Calculations with PBEsol in VASP were used to determine at which share of C replaced by B the lattice parameter a of Si5SnC6 (Cm) came to 11.848 Å, within 0.008 Å. The calculations were restricted to the settings 0, 5.56, 8.33 and 16.67 %, and no other values were accessible.

A first run was made at 5.56 % and gave 11.830 Å.
The value lay below the target, but one run did not indicate the direction of change. A second run at 8.33 % gave 11.868 Å.
No setting met the tolerance. The neighbouring settings 5.56 % and 8.33 % bracketed the target of 11.848 Å, and the nearer result came from 5.56 %, at 11.830 Å. Linear interpolation between them placed the target at about 6.9 %.